At which pressure does the density of Cd4SnTe2S3 (I4mm) come to 6.35 g/cm³, within 0.01 g/cm³? This is determined with r2SCAN in the unnamed plane-wave code. Calculations are available for 0, 0.5, 1 and 1.5 GPa only.

The first calculation, at 0 GPa, results in 6.19 g/cm³.

So far the value is too low. 1 GPa is tried next, since pressure raises the density. It gives 6.30 g/cm³.

Linear estimation from the last two results gives about 1.45 GPa. At 1.5 GPa, the nearest setting available, 6.36 g/cm³ is obtained.

This result lies within the tolerance, so no further runs are made.